# KLaTi2O6 (Amm2): adjusting strain along [001] under uniaxial stress to obtain a required volume per atom

This brief records a search for the strain along [001] under uniaxial stress that brings the volume per atom of KLaTi2O6 (Amm2) to 12.41 Å³, to within 0.02 Å³, using PBE as implemented in VASP. Only the settings -2, -1, 0, +1 and +2 % are accessible to the calculations.

The run at 0 % returns 12.30 Å³. At this stage the result is too low. It is known that stretching a crystal usually gives it more volume. The search therefore moves to +2 %, where the value is 12.49 Å³. The straight line through the previous two results meets the target at about +1.2 %. Taking the nearest available setting, +1 %, the value obtained is 12.40 Å³. The value is sufficiently close to the target of 12.41 Å³, and the search is complete after three runs.